**A crystal with the wanted basal-plane thermal expansion coefficient at 300 K among crystals of space group R-3m that contain nitrogen**

Among 11 crystals of space group R-3m that contain nitrogen, I looked for one with a basal-plane thermal expansion coefficient at 300 K of 21.4 ×10⁻⁶/K, within 0.3 ×10⁻⁶/K, calculating one at a time with PET-OMAD-S in UPET. The table below collects the bulk modulus of the candidates from earlier calculations.

| candidate | bulk modulus (GPa) |
|---|---|
| ZnGeN2 | 212.4 |
| YScIn2N4 | 175.9 |
| GaInN2 | 194.8 |
| GaAlN2 | 252.7 |
| ZrTiN2 | 242.5 |
| ZrHfN2 | 252.8 |
| ScGaN2 | 219.2 |
| Sr2NCl | 50.8 |
| ScAlIn2N4 | 199.5 |
| Sc2GaInN4 | 197.0 |
| Sr2IN | 43.6 |

Earlier results for crystals of space group R-3m that contain nitrogen show that those with a higher bulk modulus mostly have a smaller basal-plane thermal expansion coefficient at 300 K, so I used that to guide the choice. ZrTiN2 came first and gave 8.1 ×10⁻⁶/K. Too low, so I picked Sr2NCl, whose bulk modulus of 50.8 GPa is lower. Its result was 13.4 ×10⁻⁶/K. That is too low, so the next candidate needed a lower bulk modulus: Sr2IN, with 43.6 GPa. It gave 21.4 ×10⁻⁶/K. That puts it within the tolerance, so I stopped the search with this crystal.